The question is at which pressure the density of Ge2CO6 (C222) reaches 3.55 g/cm³, within 0.01 g/cm³. I approached it with AM05 calculations in VASP. The available settings are limited to 0, 2.5, 5 and 7.5 GPa, so the answer has to be taken from among these.

At 5 GPa, the calculation gives 3.63 g/cm³. Because pressure raises the density, and the current value is too high, the appropriate next step is 2.5 GPa. The run there gives 3.55 g/cm³. That is close enough to the target of 3.55 g/cm³, and the search concludes after two runs.